## Tuning the strain normal to the plane of AlGa2P3 (I-4m2) by biaxial strain in the (001) plane

This section locates, by PBEsol calculations in VASP 6.6.1, the biaxial strain in the (001) plane for which the strain normal to the plane of AlGa2P3 (I-4m2) equals -1.04 % within 0.10 %. Calculations are available only at -1.5, -0.75, +0.75 and +1.5 %.

Starting at +0.75 %, we obtain -0.71 %. The value so far is too high. Since a crystal that is stretched in a plane usually gets thinner across it, the next run used +1.5 %, which gave -1.43 %. The search ends unsuccessfully: +0.75 % and +1.5 % are neighbours whose results enclose -1.04 %, yet both miss the tolerance. Interpolating linearly gives about +1.09 %. Of the two, +0.75 % is closer, at -0.71 %.